### Reaching a set minimum direct gap in CdSnO3 (R-3) by adjusting the thickness of a film with (0001) faces

For CdSnO3 (R-3), the thickness of a film with (0001) faces is varied until the minimum direct gap reaches 1.855 eV within 0.030 eV. Each run is a vdW-DF2 calculation in SIESTA. These calculations start from structures that had already been relaxed with PBEsol. The data set covers 5, 10, 15 and 20 Å and no intermediate settings.

Starting at 10 Å gives a value of 1.643 eV. The value is below the target. With only one run, the direction is not yet known, so 15 Å is tried next and gives 1.452 eV.

With the previous step going the wrong way, the search turns to the other side, at 5 Å, where the result is 1.869 eV. That result is close enough to 1.855 eV, and the search stops after three runs.